# Search over pressure for a wanted density of GaInAsP (Pmm2)

The density of GaInAsP (Pmm2) is to reach 5.05 g/cm³ within 0.01 g/cm³. The pressure needed is found by calculations with r2SCAN in VASP. The available settings are limited to 0, 0.5, 1 and 2 GPa.

First run at 0 GPa gives 4.99 g/cm³.

It is known that pressure raises the density. With the value too low, this favours 1 GPa, which gives 5.06 g/cm³. That matches 5.05 g/cm³ within tolerance, and the search stops here, after two runs.